**Cu (fcc): mean nearest-neighbour distance controlled by biaxial strain in the (001) plane**

The mean nearest-neighbour distance of Cu (fcc) is to be brought to 2.550 Å, within 0.001 Å, by varying the biaxial strain in the (001) plane. Each run is a SevenNet-l3i5 calculation in SevenNet. The accessible settings are limited to 0, +0.75, +1.5 and +2.25 %.

At +1.5 % the first run gives 2.545 Å. The value is below the target, but one run cannot show the direction. At +0.75 % the result is 2.550 Å. At +0.75 % the value is 2.550 Å, which meets the target of 2.550 Å. The search took two runs.